# Screening films that contain aluminium by electron affinity

Among 12 films that contain aluminium, you look for an electron affinity of 3.0 eV, with a tolerance of 0.1 eV. The calculations run one by one in CP2K with LDA. Before these calculations, another method, PBEsol, relaxed the structures. The following table shows, for each candidate, the band gap that earlier calculations report.

| candidate | crystal structure | film | band gap (eV) |
|---|---|---|---|
| AlGa2N3(11-20) | P3m1 | 9.5 Å | 1.868 |
| Al2In2AsN3(010) | Cm | 8.8 Å | 0.552 |
| VAlC2(10-10) | P6_3mc | 5.7 Å | 0.385 |
| Sc2Al2InN5(100) | C2/m | 8.8 Å | 0.216 |
| GaAl3N4(010) | Cm | 7.8 Å | 2.476 |
| AlGaAsN(11-20) | P3m1 | 7.0 Å | 0.901 |
| Al7Sb2As5(110) | – | 14 Å, Sb at the surface | 0.335 |
| YAlN2(11-20) | R-3m | 9.6 Å | 1.318 |
| AlGaInSb2P(110) | C222_1 | 11.5 Å | 0.696 |
| AlGa2InSb4(11-20) | P3m1 | 4.4 Å | 1.340 |
| GaAlN2(11-20) | P3m1 | 4.7 Å | 1.588 |
| Al2O3(110) | C2/m | 11.3 Å | 2.667 |

Past results for films that contain aluminium guide the search. In these crystals a larger band gap mostly means a smaller electron affinity.

Sc2Al2InN5(100) comes first, with an electron affinity of 4.1 eV. Too high, so you choose AlGa2InSb4(11-20), whose band gap is larger at 1.340 eV. The calculation gives 4.0 eV. To bring the value down, you take GaAl3N4(010), with a larger band gap (2.476 eV), and obtain 3.5 eV. That is too high, so the next candidate has a larger band gap: Al2O3(110), with 2.667 eV. It gives 3.0 eV. That matches the target of 3.0 eV, and the search ends after four runs.